We ask what thickness of a film with (110) faces brings the electron affinity of AlN (zinc blende) to 3.132 eV, allowing a deviation of 0.030 eV. The answer is sought through calculations with PBE in PySCF. The crystal structures used here had been relaxed beforehand with PBEsol. At our disposal are runs at the settings 4.6, 6.2, 7.7 and 9.3 Å and at no others, and it is within this set that the answer has to be found.

The search opens with a run at 9.3 Å, which gives 2.912 eV. The search began at an end of the available settings, where the result proved too low. With every remaining option on the opposite side, the natural next step was 7.7 Å, and it produced 3.012 eV. The last step went the right way but not far enough, so the next run goes further, to 4.6 Å. It gives 3.435 eV. Because the target lies between what 4.6 Å and 7.7 Å give, a run at the intermediate setting 6.2 Å follows, with the result 3.118 eV. This meets the target 3.132 eV within the tolerance, which concludes the search after four runs.

All of these calculations are gathered in the table that follows, in the order in which they were performed.

```
thickness (Å)  electron affinity (eV)
9.3                             2.912
7.7                             3.012
4.6                             3.435
6.2                             3.118
```